**Finding a desired formation energy among crystals that contain tungsten**

Target: a formation energy of -0.55 eV/atom, within 0.03 eV/atom. Candidates: 13 crystals that contain tungsten. Method: MACE-MPA-0 in MACE, one candidate per run. Earlier calculations give the volume per atom of each candidate:

```
candidate    structure  volume per atom (Å³)
TaWN2            P-3m1                  10.4
TaW2CN2           P3m1                  10.4
W4Mo              R-3m                  16.0
W4Mo3             C2/m                  15.9
Ti3CrW2N6          P-6                  10.2
NbCo6W           P-6m2                  11.9
Ta4WC5            R-3m                  11.0
TiAlWC          P6_3mc                  13.4
ZrNbWC3           P3m1                  11.5
Hf3WMo2C3N3       P31m                  11.3
Ta5WN6            C2/m                  10.7
Ag2WSnS6            R3                  21.3
PtIrW6          P4/mmm                  15.6
```

The choice follows a trend from earlier results for crystals that contain tungsten: where the volume per atom is larger, the formation energy is mostly higher. For TiAlWC, the first candidate, the formation energy is -0.48 eV/atom. This is too high, so a crystal with a smaller volume per atom is next: NbCo6W, with 11.9 Å³. It gives -0.10 eV/atom. The value for NbCo6W moved away from the target. Thus volume per atom is not the only factor. We go on. Since the value is too high, we try Ti3CrW2N6. Its volume per atom of 10.2 Å³ is smaller. The result is -0.81 eV/atom. A straight line through the last two results puts the target at a volume per atom of about 10.8 Å³. Of the remaining candidates, Ta5WN6 comes nearest, at 10.7 Å³. It gives -0.87 eV/atom. The result for Ta5WN6 moved away from the target, against the rule of thumb. So volume per atom is not all that counts. The search goes on. Since the value is too low, we try ZrNbWC3. Its volume per atom of 11.5 Å³ is larger. The result is -0.46 eV/atom. By a straight line through the last two points, the target lies near a volume per atom of 11.3 Å³. We take Hf3WMo2C3N3, with 11.3 Å³, and obtain -0.56 eV/atom. This crystal matches the target of -0.55 eV/atom. No further candidates are needed.